I wanted to find the pressure at which ZrHfTi2Si8 (Cm) had a change in volume per atom of -4.190 %, to within 0.200 %, and ran PBE calculations in VASP to find it. I was limited to runs at 2, 4, 6 and 8 GPa, so no intermediate settings were tried.

The starting point was 2 GPa, and the run there gave -1.511 %. The result from the first run, made at an end setting, was too high. Because no setting existed past that end, the search could only continue in one direction, and 4 GPa gave -2.916 %.

Drawing a straight line through the last two results put the target at roughly 5.8 GPa, so I ran the closest available setting, 6 GPa. It gave -4.232 %. Since that was close enough to -4.190 %, no further runs were needed.